### A crystal with a given Grüneisen parameter among crystals that contain fluorine

The aim is to find, among 9 crystals that contain fluorine, one with a Grüneisen parameter of 1.506 ± 0.020. Candidates are calculated one by one with PBEsol in VASP. For each candidate, the bulk modulus from earlier calculations is shown in the table.

\begin{tabular}{lrr}
\hline
candidate & structure & bulk modulus (GPa) \\
\hline
Ca3PbF8 & Pm-3m & 83.95 \\
LiHF2 & R-3m & 52.56 \\
CaPbF4 & P4/mmm & 80.77 \\
Ba3PbF8 & Pm-3m & 65.93 \\
CsRb3F4 & Pm-3m & 28.26 \\
CaPb3F8 & Pm-3m & 78.79 \\
BaCuSF & P4/nmm & 70.22 \\
BaSiF6 & R-3m & 61.10 \\
BaIF & P4/nmm & 33.79 \\
\hline
\end{tabular}

Earlier data on crystals that contain fluorine show a trend. A higher bulk modulus mostly comes with a larger Grüneisen parameter.

We start with Ca3PbF8, which gives 1.907. To bring the value down, a crystal with a lower bulk modulus is chosen. This is LiHF2 (52.56 GPa), which gives 1.493. This is the crystal sought. The search ends after two runs.